## A chosen volume per atom for WMoSeS3 (P3m1), reached by varying the strain along [0001] under uniaxial stress

The question is at what strain along [0001] under uniaxial stress the volume per atom of WMoSeS3 (P3m1) equals 17.403 Å³, give or take 0.040 Å³. Each run is a PBE+D3(BJ) calculation in VASP 6.6.1. The choice is limited to -4.5, -3, -1.5 and 0 %. Settings in between can't be run.

At 0 %, the result is 17.910 Å³. So far the result is too high. We know that stretching a crystal usually gives it more volume. That points to -1.5 %, which gives 17.667 Å³.

The linear estimate from the last two runs is about -3.1 %. The closest available setting is -3 %, and it gives 17.430 Å³. That is within the tolerance, so the search stops here.